This search goes through 9 crystals of space group P4/mmm to find one whose density of states near the Fermi level is 0.62 states/eV per atom, within 0.01 states/eV per atom. Candidates are run one at a time with WC in Quantum ESPRESSO 7.5.

The table below lists the mean nearest-neighbour distance of every candidate, as known from earlier calculations.

| candidate | mean nearest-neighbour distance (Å) |
|---|---|
| GaAlSb2 | 2.84 |
| NbMoSi4 | 2.63 |
| TaVC2 | 2.15 |
| LiSc | 2.96 |
| GaAlAs2 | 2.64 |
| TaFePb2O6 | 2.11 |
| ZrRuSi2 | 2.75 |
| ZrHfRu4Si4 | 2.48 |
| GaAlP2 | 2.53 |

Earlier results for crystals of space group P4/mmm show that those with a larger mean nearest-neighbour distance mostly have a higher density of states near the Fermi level. This guides which candidate to try next.

Our first calculation, for ZrRuSi2, gives a density of states near the Fermi level of 0.53 states/eV per atom. The target lies above this result, so the search continues with GaAlSb2, which has a larger mean nearest-neighbour distance of 2.84 Å. It yields 0.55 states/eV per atom. Too low, so we choose a larger mean nearest-neighbour distance. The next candidate is LiSc (2.96 Å), which gives 1.16 states/eV per atom. The search ends here without a match. Judging from the results so far and the rule that guided the search, the crystal we want should have a mean nearest-neighbour distance between 2.84 Å and 2.96 Å, but none of the untried candidates falls in that range. The closest result was that of GaAlSb2, at 0.55 states/eV per atom.